The question is which of 16 films that contain oxygen has a surface energy of 1.64 J/m², to within 0.08 J/m². The surface energy is calculated for one candidate at a time with SIESTA at the PBE level. Previous calculations provide the mean nearest-neighbour distance for all of the candidates. These values are given below.

| candidate | crystal structure | film | mean nearest-neighbour distance (Å) |
|---|---|---|---|
| Bi2SO2(101) | I4/mmm | 3.7 Å | 2.32 |
| LiNiSO(11-20) | R3m | 9.1 Å | 2.00 |
| MgO(001) | rock salt | 4.2 Å | 2.13 |
| RhIrO4(100) | Cmmm | 9.6 Å | 1.96 |
| TiNbO4(100) | Cmmm | 9.9 Å | 1.94 |
| Na2O(111) | antifluorite | 16.0 Å | 2.43 |
| IrO2(001) | rutile | 4.7 Å | 1.92 |
| HfSiO4(110) | F-43m | 8.7 Å | 1.69 |
| Sr2SO(11-20) | R-3m | 5.9 Å | 2.60 |
| Ta2O5(010) | Pmmn | 6.6 Å | 1.94 |
| Ba2CuO3(001) | Immm | 6.5 Å | 2.23 |
| ZrO2(101) | P4_2/nmc | 5.9 Å | 2.08 |
| Na2HgO2(110) | I4/mmm | 4.9 Å | 2.15 |
| SnSiO4(001) | P-42_1m | 11.9 Å | 1.88 |
| HfO2(100) | Pca2_1 | 7.9 Å | 2.01 |
| Ta2ZnO6(001) | C2 | 17.5 Å | 1.88 |

The choice is guided by earlier results for films that contain oxygen, in which the surface energy is mostly lower where the mean nearest-neighbour distance is larger.

The first candidate is ZrO2(101), whose surface energy comes out at 1.09 J/m². This is too low, so a crystal with a smaller mean nearest-neighbour distance is taken next: SnSiO4(001), whose mean nearest-neighbour distance is 1.88 Å. It gives 2.29 J/m². Joining the last two results by a straight line suggests a mean nearest-neighbour distance near 1.99 Å. Among those left, LiNiSO(11-20) (2.00 Å) is the nearest and gives 0.78 J/m². The next candidate, IrO2(001), has a smaller mean nearest-neighbour distance, namely 1.92 Å, since the last result was too low. Its value is 2.64 J/m². A linear estimate places the target at a mean nearest-neighbour distance of about 1.96 Å, and the remaining candidate nearest to it is RhIrO4(100), whose mean nearest-neighbour distance is 1.96 Å. Its result is 1.67 J/m². The result agrees with the target of 1.64 J/m² to within the tolerance, so this crystal is the one required.